Crystals of space group P-4m2 that contain oxygen: picking a crystal by its elastic constant C11

Which of 10 crystals of space group P-4m2 that contain oxygen has an elastic constant C11 of 39 GPa, within 9 GPa? You calculate the elastic constant C11 for one candidate at a time with SevenNet-0 in SevenNet 0.13.0.

For each candidate we already know the formation energy from previous calculations, as the table shows.

| candidate | formation energy (eV/atom) |
|---|---|
| TiNbO4 | -2.650 |
| ZrHfNb2O8 | -2.859 |
| MgZnO2 | -2.056 |
| MgZnCd2O4 | -1.526 |
| Rb3K3Cu2O2 | -0.382 |
| ZnCdO2 | -1.228 |
| Zr2HfNbO8 | -3.122 |
| Rb3K3Ag2O2 | -0.582 |
| ZrNbO4 | -2.813 |
| HfNbO4 | -2.907 |

For crystals of space group P-4m2 that contain oxygen, previous calculations show that formation energy and elastic constant C11 mostly move in opposite directions. A higher formation energy thus points to a lower elastic constant C11, and we choose accordingly.

1. You start with Zr2HfNbO8, which gives 307 GPa.
2. The result lies above the target. You move to a higher formation energy and pick Rb3K3Cu2O2 (-0.382 eV/atom), which yields 34 GPa.

The value is close enough to 39 GPa, so this crystal is the answer.